Among 13 crystals of space group P4/mmm, one was sought with a formation energy of -2.84 eV/atom, within 0.10 eV/atom. The r2SCAN calculations, run in VASP 6.6.1, took one candidate at a time. The mean nearest-neighbour distance of the candidates had been calculated before, and the values appear in the table below.

| candidate | mean nearest-neighbour distance (Å) |
|---|---|
| Sr2NbPbO6 | 2.197 |
| Y3InP3N | 2.730 |
| Al2CoAg | 2.545 |
| Ca2TaSbO6 | 2.189 |
| Al2Pt | 2.571 |
| La2MgInAg4 | 3.116 |
| La2ScAlSe6 | 2.672 |
| InSnTe2 | 3.142 |
| Ba2TaFeO6 | 2.148 |
| TiNbAl5W | 2.769 |
| KNaNb2O6 | 2.149 |
| ZnPtTeSe | 2.728 |
| Ti2AlCu | 2.733 |

For crystals of space group P4/mmm, earlier results suggested that a larger mean nearest-neighbour distance usually meant a higher formation energy, so the search followed that lead.

The first candidate was Al2CoAg, with a formation energy of -0.31 eV/atom.

Too high, and the search moved to a smaller mean nearest-neighbour distance, choosing Ba2TaFeO6 (2.148 Å), which gave -2.92 eV/atom.

The match was close enough to -2.84 eV/atom, and the search among the crystals ended with this one.